Finding a crystal with a chosen effective electron mass among crystals of space group I4/mcm

The goal is to find which of 10 crystals of space group I4/mcm has an effective electron mass of 0.207 mₑ, within 0.020 mₑ. The effective electron mass is calculated with PBEsol in VASP, one candidate at a time.

For each candidate, the band gap is already known from earlier work. The table shows these values.

| candidate | band gap (eV) |
|---|---|
| AlInO3 | 0.8 |
| TiZnO3 | 1.5 |
| CdTiO3 | 1.7 |
| ZnTl3Cl5 | 3.1 |
| NaAlTe2 | 1.2 |
| ScAlO3 | 2.7 |
| LaAlO3 | 3.5 |
| YAlO3 | 3.6 |
| AlGaO3 | 0.5 |
| SrZrO3 | 3.7 |

Among crystals of space group I4/mcm, a larger band gap mostly goes with a larger effective electron mass. This is known from earlier results. It helps us choose the next candidate.

First, NaAlTe2 is calculated. The result is 0.278 mₑ.

This is too high. The next choice is AlInO3, which has a smaller band gap of 0.8 eV. Its result is 0.213 mₑ.

The target of 0.207 mₑ is met within the tolerance. The search over crystals took two runs.